Finding a target elastic constant C44 among crystals that contain vanadium

We calculate the elastic constant C44 of 9 crystals that contain vanadium one by one with PET-OMat-S in UPET 0.3.1 until one lands within 5.00 GPa of 171.89 GPa. The table below lists the formation energy of each candidate from earlier calculations.

| candidate | formation energy (eV/atom) |
|---|---|
| VW2MoSi8 (P4/mmm) | -0.40 |
| TiVMnFe (P4mm) | -0.33 |
| V2NiPdSi2 (R3m) | -0.04 |
| TiVMnCu (P4mm) | -0.12 |
| VWSi (I4mm) | -0.22 |
| Ti2VSi5Ge (I4mm) | -0.33 |
| V3Fe3Co2 (P-4m2) | -0.08 |
| VWSi3Ge (P4mm) | -0.28 |
| V2SiN (P4/mmm) | -0.08 |

Earlier results for crystals that contain vanadium show that a higher formation energy mostly goes with a lower elastic constant C44. This guides the choice of the next candidate. We start with TiVMnCu, which gives 44.02 GPa. Below target. Next comes VW2MoSi8, with a lower formation energy (-0.40 eV/atom), and the result is 172.50 GPa. This crystal meets the target of 171.89 GPa, so the search ends after two runs.